Determination of the strain along [100] under uniaxial stress at which VNi2 (Immm) attains a specified Fermi velocity

This entry documents a search for the strain along [100] under uniaxial stress at which VNi2 (Immm) attains a Fermi velocity of 3.282 ×10⁵ m/s (tolerance 0.020 ×10⁵ m/s), using rev-vdW-DF2 in VASP. All calculations start from structures previously relaxed with r2SCAN. Calculations are available only at the following settings: -2, -1, 0, +1 and +2 %.

Starting at −2 %, the value obtained is 3.677 ×10⁵ m/s.

The search began at the end of the range of settings. That result exceeded the target, which leaves settings in only one direction. Accordingly, −1 % followed, with a result of 3.588 ×10⁵ m/s.

A linear estimate from the last two results places the target near +2.4 %. The closest setting, +2 %, gives 3.270 ×10⁵ m/s.

The search therefore ends, having required three runs in total.